Crystals that contain phosphorus: screening by minimum direct gap

This entry searches 12 crystals that contain phosphorus for a minimum direct gap of 0.651 eV within 0.060 eV. Each candidate is calculated in turn with r2SCAN in VASP. The crystal structures were relaxed beforehand with PBEsol.

The candidates and their mean atomic masses, known in advance:

```
candidate   structure  mean atomic mass (u)
BPSe4             I-4                  59.6
B8PN7              Pm                  13.5
AlInSbP          Pmm2                  73.6
GaB2PN2            Cm                  25.1
GaBP2             R3m                  35.6
InBSbP           P3m1                  69.6
In5As4P           R3m                  90.5
Ga2InSb2P       I-4m2                  88.1
AlGa4As3P2        R3m                  59.3
Al5As4P           I-4                  46.6
Al3Ga4As6P      I-4m2                  60.0
Ga3In2P5          R3m                  59.4
```

The candidates are crystals that contain phosphorus. Earlier results for crystals that contain phosphorus indicate that a higher mean atomic mass mostly comes with a smaller minimum direct gap, and this guides which candidate is tried.

A first calculation for BPSe4 yields 1.826 eV.

The result exceeds the target. Next is Ga2InSb2P, whose mean atomic mass is higher at 88.1 u, and it gives 0.283 eV.

By linear estimate from the last two results, the target lies near a mean atomic mass of 81.3 u. The closest remaining candidate, AlInSbP at 73.6 u, gives 0.642 eV.

This matches the target of 0.651 eV within the tolerance, so the crystal is the one looked for.